Searching among crystals of space group P6_3/mmc for a crystal with a chosen minimum direct gap

The aim is to find which of 10 crystals of space group P6_3/mmc has a minimum direct gap of 3.85 eV, within 0.10 eV, calculating one candidate at a time with r2SCAN in VASP 6.6.1. As input, the calculations used structures previously relaxed with PBE.

Each candidate comes with a known mean atomic mass, listed here.

```
candidate  mean atomic mass (u)
LuYO3                      62.4
LaAuO2                     92.0
RbLiTe2                    86.9
AlAuO2                     64.0
MgO                        20.2
KLiTe2                     75.3
Zn2Ga2O5                   38.9
C                          12.0
NaLiTe2                    71.3
CsLiTe2                    98.8
```

Guiding the choice is a rule from earlier results for crystals of space group P6_3/mmc: as mean atomic mass rises, minimum direct gap mostly falls. The search begins with Zn2Ga2O5, which gives 1.47 eV. Too low. Next is C, whose mean atomic mass of 12.0 u is lower, with a result of 5.18 eV. From the last two results, a straight line points to a mean atomic mass of about 21.6 u. Closest to that is MgO, with 20.2 u, which gives 3.90 eV. That matches 3.85 eV closely enough, so the search stops after three runs.